Finding the pressure at which LuScAl2O6 (P2_1/c) reaches a given volume per atom

Using VASP 6.6.1 and PBEsol, we sought the pressure at which the volume per atom of LuScAl2O6 (P2_1/c) comes to 10.34 Å³, with a tolerance of 0.04 Å³. Runs are available only at 0, 3, 6, 9 and 12 GPa.

The first run, at 0 GPa, gives 10.93 Å³. The current value is too high. Pressure lowers the volume per atom, so 6 GPa is the next choice, and it gives 10.50 Å³. A linear estimate from the last two runs puts the target at about 8.2 GPa, so we run the closest setting, 9 GPa, and get 10.34 Å³. That is within tolerance, so no further run is needed. The search took three runs.